PBEsol calculations in Quantum ESPRESSO 7.5 are used to find, among 10 crystals that contain oxygen, one with a band gap of 2.213 eV. A result within 0.100 eV counts as a match. Candidates are calculated one by one. Earlier calculations provide these values of the formation energy:

| candidate | formation energy (eV/atom) |
|---|---|
| TiGeO4 (Pmn2_1) | −2.45 |
| AlGa6InO12 (P1) | −1.99 |
| Ta2O5 (C2/c) | −2.90 |
| LaYIn2O6 (P3m1) | −2.49 |
| Ca2ScRuO6 (Fm-3m) | −2.47 |
| KAuH2O2 (Pm) | −0.78 |
| Ba2Sc4ZrHfO12 (Pm) | −3.40 |
| Ba3Ti2O7 (Fmm2) | −3.14 |
| BaSiO3 (P2_12_12_1) | −3.04 |
| TiNbV2O8 (Immm) | −2.68 |

Earlier data on crystals that contain oxygen link the formation energy to the band gap. A higher formation energy there mostly means a smaller band gap. This directs the search.

1. The first candidate is KAuH2O2. Its band gap comes out at 0.000 eV.
2. The result is below the target. The next candidate should have a lower formation energy. AlGa6InO12, at −1.99 eV/atom, gives 2.150 eV.

The crystal meets the target. No further candidates are needed.